Which pressure brings the birefringence of TiO2 (I4_1/amd) to -0.128 within 0.001? PBEsol runs in VASP decide it. Settings other than 0, 2, 4 and 6 GPa cannot be run.

Start at 0 GPa, giving -0.113.

Value too high at the extreme setting of the first run. That leaves settings on one side only. Next: 4 GPa, giving -0.125.

Moving further the same way, to 6 GPa: -0.129.

This lies within tolerance. No further runs are needed.